Candidates: 13 films that contain magnesium. Wanted: a surface energy of 1.9 J/m², allowing 0.1 J/m². Each is calculated in turn with PBE in Quantum ESPRESSO 7.5. Mean nearest-neighbour distance for each candidate, from earlier calculations:

```
candidate         crystal structure    film  mean nearest-neighbour distance (Å)
MgSiN2(100)                  Pna2_1  13.3 Å                               1.7998
Mg5ZnO6(100)                   C2/m   4.5 Å                               2.0844
Mg2SiSnN4(100)                  I-4  11.8 Å                               1.8783
Mg2ZnO3(001)                   Immm  13.6 Å                               2.0775
MgCu2O3(010)                   Pmmn   9.5 Å                               1.9635
MgHg2(100)                   I4/mmm   9.8 Å                               2.9632
MgZn3O4(010)                   Amm2  11.9 Å                               1.9283
MgRh(110)                 CsCl type  11.0 Å                               2.6740
MgHf2IN3(110)                P4/mmm   9.0 Å                               2.2720
MgZnSeS(11-20)                 P3m1   6.1 Å                               2.3671
MgZnCdTe3(11-20)               P3m1   4.5 Å                               2.6808
MgZnCdO3(11-20)                P3m1   5.0 Å                               1.9539
MgZnF4(100)                 P-42_1m   9.5 Å                               1.9862
```

In earlier results for films that contain magnesium, a lower surface energy was mostly found together with a larger mean nearest-neighbour distance. This steers the choice.

Began with MgHf2IN3(110) and got 0.5 J/m². Since the last result is too low, tried MgSiN2(100) (a smaller mean nearest-neighbour distance, 1.7998 Å) and got 1.9 J/m². This crystal meets the target of 1.9 J/m². Search ended after two runs.